This search goes through 10 crystals that contain tin to find one with a formation energy of -0.58 eV/atom within 0.10 eV/atom. The calculations use r2SCAN in the unnamed code, one crystal at a time. The table below gives the mean nearest-neighbour distance of the candidates, as obtained in earlier calculations.

| candidate | mean nearest-neighbour distance (Å) |
|---|---|
| Nb8Sn (I4/mmm) | 2.8437 |
| RhSn2 (fluorite) | 2.7480 |
| Si3Ge2SnN8 (Cc) | 1.7663 |
| NiCuAgSn (P2_1/m) | 2.5854 |
| PtSn (NiAs type) | 2.7458 |
| Zr2TiSnO8 (Pmma) | 2.0335 |
| Zr3SnO8 (I-42m) | 2.0377 |
| ZrSnO4 (I4_1/a) | 2.0064 |
| SrSnO3 (I4/mcm) | 2.1607 |
| InAu2Sn (P-3m1) | 2.8263 |

Among crystals that contain tin, a larger mean nearest-neighbour distance has mostly gone together with a higher formation energy in earlier results. The search uses this as a guide.

A first calculation, for RhSn2, yields -0.41 eV/atom. The result lies above the target. We therefore move to a smaller mean nearest-neighbour distance and calculate PtSn (2.7458 Å), which yields -0.61 eV/atom. After two runs, PtSn gives -0.61 eV/atom and satisfies the target of -0.58 eV/atom.